Objective: a density of 7.2 g/cm³ ± 0.1 g/cm³ for GeBi2Te2S2 (I-4m2), reached by adjusting the pressure. Method: LDA, run in CP2K 2026.2. No settings other than 0, 2, 4, 6 and 8 GPa can be run.

The initial calculation is made at 8 GPa and returns 7.5 g/cm³. The result so far is too high, and pressure raises the density. On that basis the search continues with 4 GPa, which returns 7.2 g/cm³. This is within tolerance of the target, and the search ends.